Which of 10 crystals of space group I-42d has a band gap of 1.5 eV, within 0.1 eV? The band gap is calculated for one candidate at a time, with LDA in ABINIT 10.8.3. All structures were first relaxed with PBEsol, and the calculations were then performed on them.

The candidates and their known mean atomic mass are as follows.

\begin{tabular}{lr}
\hline
candidate & mean atomic mass (u) \\
\hline
GaAlN2 & 31.18 \\
InAlN2 & 42.45 \\
MgSiP2 & 28.58 \\
GaAlSb2 & 85.06 \\
CuPN2 & 30.63 \\
LiPN2 & 16.48 \\
MgSiN2 & 20.10 \\
MgSiAs2 & 50.56 \\
GaAlP2 & 39.66 \\
GaAlAs2 & 61.64 \\
\hline
\end{tabular}

The choice is guided by earlier results for crystals of space group I-42d, which show that those with a higher mean atomic mass mostly have a smaller band gap.

The first candidate is GaAlSb2, and its band gap comes out as 0.6 eV.

The value is below the target, which points to a lower mean atomic mass. Accordingly, GaAlAs2 (mean atomic mass 61.64 u) is calculated and gives 1.0 eV.

From the last two results, a linear estimate places the target near a mean atomic mass of 32.36 u. GaAlN2, with 31.18 u, is the nearest candidate left and gives 2.9 eV.

According to a straight line through the last two points, the target lies at a mean atomic mass of about 53.62 u. The remaining candidate closest to this is MgSiAs2 (50.56 u), giving 1.1 eV.

A linear estimate from the last two results suggests a mean atomic mass of about 46.25 u. The closest remaining candidate is InAlN2, at 42.45 u, which yields 1.4 eV.

The search ends with InAlN2: its value of 1.4 eV meets the target, after five runs in total.